This section records a search among 8 films that contain niobium for one with an ionisation energy of 8.650 eV, with a tolerance of 0.030 eV. Candidates are calculated one after another with PBE0@PBE using GPAW. All crystal structures were relaxed beforehand with PBEsol. Earlier calculations provide the band gap of every candidate, as listed in the following table.

| candidate | crystal structure | film | band gap (eV) |
|---|---|---|---|
| YNbO4(010) | P2/c | 10.8 Å | 5.93 |
| NbPO5(100) | P4/nmm | 16.1 Å | 5.20 |
| LaNbO4(001) | I4_1/a | 8.6 Å | 6.70 |
| Nb2O5(010) | Pmmn | 12.9 Å | 3.81 |
| LiNbO3(11-20) | R3c | 7.7 Å | 5.46 |
| Li2TaNbO6(11-20) | R-3 | 10.3 Å | 5.75 |
| NbNO(001) | P2_1/c | 10.2 Å | 3.61 |
| NaNbO3(11-20) | R3c | 11.0 Å | 5.11 |

Among films that contain niobium, a larger band gap has mostly gone with a higher ionisation energy in earlier results, and the choice of candidates is guided by this. For NbNO(001), the first candidate, the ionisation energy comes out at 7.913 eV. Since the result falls short of the target, NaNbO3(11-20) is chosen next for its larger band gap of 5.11 eV. Its value is 8.051 eV. Too low, so the search moves to a larger band gap. YNbO4(010), at 5.93 eV, yields 8.651 eV. Being within the tolerance, this crystal satisfies the search, and no further candidates are examined.